For InAlSb2 (P3m1), which biaxial strain in the (0001) plane gives a volume per atom of 30.489 Å³? A result within 0.040 Å³ counts. We find out with PET-OMAD-S+D3(BJ) in UPET. Only a fixed set of settings can be run: -1, -0.5, 0, +0.5 and +1 %.

We start at -1 %. The result is 30.191 Å³. The last value was too low. Since stretching a crystal usually gives it more volume, the right move is toward 0 %. The result there is 30.601 Å³. The linear estimate from the last two runs is about -0.27 %. The nearest setting is -0.5 %. There we get 30.405 Å³. The settings -0.5 % and 0 % are neighbours, and the target of 30.489 Å³ lies between their results. Neither result is within the tolerance, though. The closest is -0.5 %, with 30.405 Å³. A straight line between the two results reaches the target at about -0.29 %.